### Finding the share of Te replaced by S that gives Zn2TeSe (P2) the volume per atom I want

Which share of Te replaced by S brings the volume per atom of Zn2TeSe (P2) to 21.789 Å³, within 0.200 Å³, can be answered with r2SCAN calculations in the unnamed plane-wave code, and that is what was done here. The calculations can only be done at 0, 33.3, 66.7 and 100 %, not at values in between.

Starting at 0 %, the calculation yields 23.216 Å³.

The first run used the setting at the very end of the range, and its result was too high, so the search continued with the settings on the only side left, beginning with 33.3 %. It gave 21.842 Å³.

That meets the target within the tolerance, so we can stop here.